Finding the biaxial strain in the (0001) plane that gives LiScS2 (R-3m) the wanted volume per atom

Goal: find the biaxial strain in the (0001) plane at which LiScS2 (R-3m) has a volume per atom of 16.899 Å³, give or take 0.050 Å³. Method: PBEsol in the unnamed code. Calculations were possible at -3, -2, -1 and 0 %, and at no other settings.

Starting at 0 % gives 17.273 Å³. Stretching a crystal usually gives it more volume. Given that the value is too high, -1 % is the sensible next setting, and it gives 17.030 Å³. Drawing a straight line through the last two results puts the target near -1.5 %. I ran the nearest setting, -2 %, and got 16.787 Å³. Neither -2 % nor -1 % gets within the tolerance, although the target of 16.899 Å³ lies between their results and the two settings are neighbours. Closest result: 16.787 Å³, from -2 %. By linear interpolation the target corresponds to about -1.5 %.